Goal: a change in volume per atom of 0.6 %, within 0.1 %, among 9 point defects in crystals that contain arsenic. One candidate per run, calculated with PBE in VASP.

Each candidate's distance to the site's neighbours, as obtained in earlier calculations, is given here.

| candidate | crystal structure | defect | mean distance to neighbours (Å) |
|---|---|---|---|
| Al6SbAs4P | P3m1 | S-doped, cell of 48 atoms | 2.50 |
| AlInAsP | P3m1 | Sn-doped, cell of 36 atoms | 2.68 |
| ZnAs | Pbca | 12.5% Ga | 2.68 |
| BAs | wurtzite | P-doped, cell of 36 atoms | 2.00 |
| CoAgAs4 | R-3m | 6.25% Ge | 2.79 |
| BaFeCoAs2 | I-4m2 | Ni-doped, cell of 25 atoms | 2.38 |
| CuAsS | Pnma | Al-doped, cell of 24 atoms | 2.45 |
| Al2InAsP2 | P3m1 | 11.1% Cd | 2.57 |
| Ga2In3As2P3 | R3m | 16.7% Si | 2.64 |

For point defects in crystals that contain arsenic, the change in volume per atom is mostly larger where the distance to the site's neighbours is larger, according to earlier results. The next candidate is chosen on this basis.

ZnAs with 12.5% Ga comes first and gives 2.0 %. This is too high, so the next candidate has a smaller distance to the site's neighbours: Ni-doped BaFeCoAs2, with 2.38 Å. It gives 0.3 %. From a straight line through the last two runs, the target lies near a distance to the site's neighbours of 2.43 Å. Al-doped CuAsS (2.45 Å) is nearest among the rest and gives -0.5 %. Against the rule of thumb, Al-doped CuAsS moved the result away from the target. Distance to the site's neighbours alone does not decide, and the search goes on. To raise the result, Ga2In3As2P3 with 16.7% Si is tried, with a larger distance to the site's neighbours of 2.64 Å. It gives 0.6 %. This is the crystal being looked for. The search ends after four runs.